The question here is which of 12 crystals that contain calcium has a band gap of 3.9 eV, within 0.2 eV. We calculate the band gap one candidate at a time, with r2SCAN in GPAW.

From earlier calculations, the formation energy of every candidate is already known:

| candidate | structure | formation energy (eV/atom) |
|---|---|---|
| CaZrNi2Sb2 | R3m | −0.81 |
| BaCaZr2O6 | Fm-3m | −3.50 |
| CaMg2CdTe4 | Cm | −1.05 |
| CaF2 | Pnma | −4.19 |
| Ca2AgO3 | C2/m | −2.17 |
| Ca6Bi3Br2Cl | P31m | −1.54 |
| CsCa4AsO3 | P-6m2 | −2.07 |
| BaSr3Ca2Mo2O12 | P-4m2 | −2.87 |
| CaCo2O4 | Cmcm | −1.75 |
| CaAu3 | I4/mmm | −0.57 |
| CaSi | Cmcm | −0.60 |
| Ca2Mg4Bi3As | P3m1 | −0.79 |

Among crystals that contain calcium, a higher formation energy has mostly gone with a smaller band gap in earlier results, and the search uses this to choose candidates. The first candidate is CaMg2CdTe4, and its band gap comes out at 2.3 eV. The result is below the target. Next is CaCo2O4, whose formation energy is lower at −1.75 eV/atom, and it comes out at 0.7 eV. This did not go as the rule of thumb suggested: CaCo2O4 took us further from the target, so there is more to it than the formation energy. We need to go up, so we try BaCaZr2O6, whose formation energy of −3.50 eV/atom is lower. The calculation gives 3.8 eV. This is the crystal we were looking for, and the search ends here.